## Screening of crystals that contain aluminium for a target refractive index

Among 8 crystals that contain aluminium, we seek a crystal whose refractive index equals 2.20 to within 0.02. Candidates are calculated one after the other with HLE16, using VASP 6.6.1. The structures used here are those obtained earlier by relaxation with r2SCAN. The minimum direct gap of each candidate is known from earlier calculations and is listed in the following table.

```
candidate,minimum direct gap (eV)
Al6SbAsP4 (C222),2.2
AlGaCu2Te2Se2 (C2),1.4
AlAgSe2 (I-42d),2.5
ScAl2Ga3N6 (P-4m2),3.2
YAl2Ga3N6 (P-4m2),2.6
AlAgTe2 (I-42d),1.9
AlIn3O6 (R3),2.8
Al2Ga3InN6 (P-4m2),2.2
```

In earlier results for crystals that contain aluminium, the minimum direct gap and the refractive index mostly move in opposite directions, a larger minimum direct gap corresponding to a lower refractive index. This trend directs the search.

The first calculation, for AlGaCu2Te2Se2, yields a refractive index of 2.66. Since the value is too high, the search moves to a larger minimum direct gap and takes AlAgSe2 (2.5 eV), which yields 2.21. Since this crystal matches the target of 2.20, the search concludes with it.